This search goes through 14 crystals that contain cadmium until one reaches an effective electron mass of 0.187 mₑ within 0.020 mₑ. Calculations use r2SCAN in VASP 6.6.1, one candidate at a time.

The table lists the minimum direct gap of each candidate, taken from earlier calculations.

```
candidate     structure  minimum direct gap (eV)
CdS         zinc blende                      1.5
CdSnO3             Pnma                      1.6
Cd6Te4SeS            P3                      0.9
AlCdPS              R3m                      2.3
CdPbSeS             R3m                      1.7
AlGaCdTe4           I-4                      2.1
MgZn3CdSe5         Imm2                      1.8
Cd8Te7Se           Pmm2                      1.0
K6ZnCdH10         I-42m                      4.1
CdP2             Pna2_1                      1.9
CaZn2CdO4          P3m1                      1.2
RbCdBr3        P6_3/mmc                      3.4
Cd6TeSe3S2           Pm                      0.8
Li2CdSnS4        Pmn2_1                      2.5
```

Earlier results for crystals that contain cadmium show that those with a larger minimum direct gap mostly have a larger effective electron mass. This guides the choice of the next candidate.

Starting with RbCdBr3, we obtain an effective electron mass of 0.341 mₑ.

That is too high, so a crystal with a smaller minimum direct gap comes next: AlCdPS, with a minimum direct gap of 2.3 eV. It gives 0.198 mₑ.

This crystal matches the target of 0.187 mₑ, and the search ends after two runs.